The question is at which biaxial strain in the (001) plane the minimum direct gap of ZrTiPb2O6 (I4mm) reaches 2.70 eV, within 0.02 eV. I answered it with PBE calculations in SIESTA. All geometries had been relaxed with PBEsol before I ran these calculations. My runs are limited to -2, -1, 0, +1 and +2 %, with nothing in between.

My first run was at 0 %, which gives 2.59 eV. This is below the target, but one run isn't enough to know where to go, so the second run was at -1 %, giving 2.70 eV. Since this is within the tolerance, I ended the search here.